# Among crystals that contain selenium, one with the right effective hole mass

Among 8 crystals that contain selenium, we look for one whose effective hole mass is 1.57 mₑ, give or take 0.20 mₑ, using PW91 in SIESTA 5.4.2 to calculate one candidate after another. These calculations start from structures that had already been relaxed with r2SCAN. Earlier calculations give the band gap of each candidate, as listed below.

```
candidate,band gap (eV)
Tl2CdSe2O6 (R-3m),3.0
K2CdSe2O6 (R-3m),3.8
Mg5HgSe2S4 (Cm),1.8
ZnCd7Se8 (P3m1),0.7
Na2CdSe2O6 (R-3m),3.7
MgZn4HgSe2S4 (Cm),1.2
Mg3Zn2HgSe2S4 (Cm),1.5
Mg4ZnHgSe2S4 (Cm),1.7
```

Earlier results for crystals that contain selenium show that those with a larger band gap mostly have a larger effective hole mass. This guides the choice of the next candidate.

First up is Na2CdSe2O6, which gives 4.23 mₑ. The value is above the target, so the next choice is Mg5HgSe2S4, with a smaller band gap of 1.8 eV, and it gives 0.58 mₑ. That is too low, so the next candidate should have a larger band gap: Tl2CdSe2O6, at 3.0 eV. It gives 1.60 mₑ. That is close enough to the target to end the search, after three runs, with this crystal.